The aim was to find the biaxial strain in the (0001) plane that brings the band gap of LiNbF6 (R-3) to 5.57 eV, within 0.01 eV. I calculated it with PBEsol in FLEUR. My runs can be set up at -3, -2, -1 and 0 % and nowhere else.

A first calculation at 0 % gives 5.46 eV. My first run used a setting at one end of the range, and its value came out too low. That leaves only the settings on one side, so I ran −2 % next. It gives 5.52 eV. A straight line through the last two runs reaches the target at about −3.7 %. The nearest setting available is −3 %, which gives 5.56 eV. The result meets the target of 5.57 eV within the tolerance, so the search ends after three runs.